# Choice of the biaxial strain in the (001) plane for a wanted maximum zone-centre phonon frequency without LO shift in ZrHfO4 (P-4m2)

The biaxial strain in the (001) plane is sought at which the maximum zone-centre phonon frequency without LO shift of ZrHfO4 (P-4m2) reaches 653.18 cm⁻¹, within 1.00 cm⁻¹. This is answered by calculations with PBEsol in VASP 6.6.1. The runs are limited to 0, +0.5, +1 and +1.5 %.

The starting point is +0.5 %. There, 649.17 cm⁻¹ is found. This result is too low. To find the direction, a second run is needed. At +1.5 %, it gives 642.54 cm⁻¹.

The target is placed at about −0.10 % by a straight line through the last two runs. The run at 0 %, the nearest setting, gives 655.96 cm⁻¹. No setting meets the tolerance. The target of 653.18 cm⁻¹ lies between the results of 0 % and +0.5 %, which are neighbours among the available settings. Neither result is close enough. The nearest is obtained with 0 %, at 655.96 cm⁻¹. A straight line between the two results reaches the target at about +0.20 %.